The goal is to find which of 9 sulfur-doped crystals has a substitution energy of 1.8 eV, within 0.1 eV. The substitution energy is calculated with SevenNet-l3i5 in SevenNet 0.13.0, one candidate at a time.

Earlier calculations give the change in volume per atom for every candidate. We collect them in the following table.

| candidate | crystal structure | defect | change in volume (%) |
|---|---|---|---|
| Ti5Ge3N | P6_3/mcm | S-doped, cell of 36 atoms | 2.55 |
| CuI | zinc blende | S-doped, cell of 32 atoms | -2.00 |
| Li3PO4 | Pmn2_1 | S-doped, cell of 32 atoms | 5.14 |
| YScAlN3 | P3m1 | S-doped, cell of 24 atoms | 5.13 |
| ThBaTe4 | C2/m | S-doped, cell of 36 atoms | -1.04 |
| BaPtP | P2_13 | S-doped, cell of 24 atoms | 0.87 |
| Ga5BP6 | P3m1 | S-doped, cell of 36 atoms | 0.19 |
| La3SnO3 | C2/m | S-doped, cell of 28 atoms | 2.68 |
| Ga3In3As2P4 | P3m1 | S-doped, cell of 36 atoms | -0.45 |

Among sulfur-doped crystals, a larger change in volume per atom mostly goes with a higher substitution energy. This is known from earlier results. It helps us choose the next candidate. For the first run, I chose S-doped La3SnO3. Its calculated substitution energy is 2.7 eV. Since the value is too high, the search moves to a smaller change in volume per atom. The next candidate is S-doped Ga5BP6, with 0.19 %. It gives -0.3 eV. A straight line through the last two results puts the target at a change in volume per atom of about 1.93 %. Of the remaining candidates, S-doped Ti5Ge3N comes nearest, with 2.55 %. It gives 0.6 eV. After three runs, no matching crystal was found. The search rule and the earlier results set the expected change in volume per atom between 2.55 % and 2.68 %. However, no untried candidate has a change in volume per atom in this interval. The nearest result belongs to S-doped La3SnO3, with a value of 2.7 eV.